## Pressure at which CO2 (rutile) attains the wanted lattice parameter c

At which pressure does the lattice parameter c of CO2 (rutile) come to 4.53 Å, within 0.01 Å? This is answered by rVV10 calculations carried out in the unnamed plane-wave code. Only 0, 1, 2 and 4 GPa are supported as settings for new runs.

The calculation at 0 GPa yields 4.64 Å. It is known that pressure usually shortens the lattice parameters. With the current value too high, 1 GPa was therefore chosen next, and 4.58 Å was obtained.

Linear estimation from the last two runs gives about 1.8 GPa. The run is made at 2 GPa, the closest available, with the result 4.53 Å. This result lies within the tolerance of the target value, so no further runs were made.

The table below gives every run described above, in the sequence in which the runs were carried out.

```
pressure (GPa)  c (Å)
0                4.64
1                4.58
2                4.53
```